## Pressure required for a target isotopically pure lattice thermal conductivity at 300 K in CdSe (wurtzite)

Calculations with PBEsol, carried out in VASP, were used to determine the pressure at which the isotopically pure lattice thermal conductivity at 300 K of CdSe (wurtzite) equals 6.68 W/(m K) within 0.08 W/(m K). Results exist for the settings 0, 0.5, 1 and 1.5 GPa only. Intermediate settings were not computed.

Starting at 0.5 GPa, the value obtained is 7.26 W/(m K). The result lies above the target. To establish the direction, a second calculation is performed at 0 GPa, which yields 7.80 W/(m K). From the last two points, a linear estimate puts the target at roughly 1.04 GPa. The nearest setting is 1 GPa, where the result is 6.73 W/(m K). The search therefore ends, having required three runs in total.